This memo sets out a search among 10 crystals that contain manganese for a Debye temperature of 523.33 K within 9.00 K, calculating one candidate at a time with PET-OMat-S in UPET. The mean nearest-neighbour distance of each candidate is known from earlier calculations and is listed below.

| candidate | mean nearest-neighbour distance (Å) |
|---|---|
| MnFe2Co (P4mm) | 2.4509 |
| TiV3Mn8 (P-4m2) | 2.4515 |
| KLiMnS2 (I-4m2) | 2.6461 |
| MnFeB (P4/mbm) | 2.1271 |
| Mn2NiPd (P4/mmm) | 2.5781 |
| MnCu3 (P4/mmm) | 2.5602 |
| Mn2GaCo4Si (P4/nmm) | 2.4361 |
| LiMnAsO4 (I-4) | 1.8220 |
| MnNiP2 (P-3m1) | 2.3217 |
| MnGa2Ir (P4/mmm) | 2.6440 |

Among crystals that contain manganese, a larger mean nearest-neighbour distance has generally gone with a lower Debye temperature in earlier results, and the search is steered accordingly.

The first candidate is MnCu3, with a Debye temperature of 327.65 K.

The value falls short of the target. We therefore moved to MnFeB, whose mean nearest-neighbour distance is smaller at 2.1271 Å, and obtained 655.40 K.

From the last two results, a linear estimate puts the target at a mean nearest-neighbour distance of roughly 2.3016 Å. Among those left, MnNiP2 is nearest with 2.3217 Å. It yielded 515.06 K.

That matches the target of 523.33 K, so this is the crystal being looked for.